**Selection among crystals that contain fluorine by mean nearest-neighbour distance**

This section searches 11 crystals that contain fluorine for a mean nearest-neighbour distance of 2.142 Å within 0.030 Å, calculating one candidate after another with WC in GPAW.

The mean atomic mass of each candidate is already known and is listed below.

\begin{tabular}{lrr}
\hline
candidate & structure & mean atomic mass (u) \\
\hline
SnF3 & Fm-3m & 43.93 \\
PbF3 & Fm-3m & 66.05 \\
SnSF2 & P4/mmm & 47.19 \\
GeF3 & Fm-3m & 32.41 \\
Rb2KBiF6 & Fm-3m & 53.30 \\
Rb2SiF6 & Fm-3m & 34.78 \\
BaSrF4 & P4/mmm & 50.16 \\
FeF2 & rutile & 31.28 \\
SiF3 & Fm-3m & 21.27 \\
SrIF & P4/nmm & 77.84 \\
LiFeF4 & Cmmm & 23.13 \\
\hline
\end{tabular}

In earlier results for crystals that contain fluorine, the mean nearest-neighbour distance mostly rises with the mean atomic mass: a higher mean atomic mass goes with a larger mean nearest-neighbour distance. The candidates are chosen accordingly.

The first run, on Rb2SiF6, yields 2.005 Å. Since the value lies below the target, SnF3 is chosen for its higher mean atomic mass of 43.93 u. It yields 2.029 Å. Too low. Next: BaSrF4, with a higher mean atomic mass (50.16 u). Result: 2.551 Å. A straight line through the last two results puts the target at a mean atomic mass of about 45.28 u. Of the crystals left, SnSF2 comes nearest, with 47.19 u, and gives 2.170 Å. This crystal is the one sought, and the search ends after four runs.